Target effective hole mass 0.176 mₑ, tolerance 0.030 mₑ, among 10 crystals that contain gallium. Calculations one candidate at a time, LDA in VASP.

Earlier calculations give the following minimum direct gap for the candidates.

```
candidate,minimum direct gap (eV)
TaNbGa2O8 (I-4m2),3.277
Sc5GaN6 (P-62m),0.630
AlGa4As5 (I-4),0.806
GaIn3Se3S (P3m1),0.409
AlGaIn4N6 (P3m1),0.365
Al2GaP3 (P3m1),2.033
Al3GaO6 (R3),5.178
Al3GaS6 (R3),2.110
Ga4Se3S (Pm),0.945
GaInBN3 (P3m1),0.918
```

Earlier results for crystals that contain gallium show that a larger minimum direct gap mostly goes with a larger effective hole mass. This guides the choice of the next candidate.

For Al3GaO6, calculated first, the result is 1.727 mₑ.

The result is too high. The next candidate is AlGaIn4N6, with a smaller minimum direct gap of 0.365 eV. It gives 0.176 mₑ.

This crystal is the one sought. Search complete.